The search covers 11 crystals of two elements. Target: a transverse speed of sound of 2.50 km/s, tolerance 0.10 km/s. Each candidate is calculated separately with PBEsol in CP2K.

The table below gives the mean atomic mass of every candidate, which is known beforehand.

| candidate | structure | mean atomic mass (u) |
|---|---|---|
| Al3Cu | Cu3Au type | 36 |
| NbCd3 | Cu3Au type | 108 |
| LiHg | CsCl type | 104 |
| TiRe | CsCl type | 117 |
| Au2Pb | cubic Laves | 200 |
| TaN | P-62m | 97 |
| Al2Ni | antifluorite | 38 |
| GeTe | rock salt | 100 |
| SiPb3 | P-4m2 | 162 |
| TaB2 | P6/mmm | 68 |
| MnTe | zinc blende | 91 |

The choice of candidate follows a trend seen in earlier results for crystals of two elements. There, a higher mean atomic mass mostly comes with a lower transverse speed of sound.

The search starts with GeTe, which gives 2.66 km/s.

The last value is too high. Moving to a higher mean atomic mass, the next candidate is NbCd3, with 108 u. It gives 2.40 km/s.

This crystal is the one sought. The search is complete.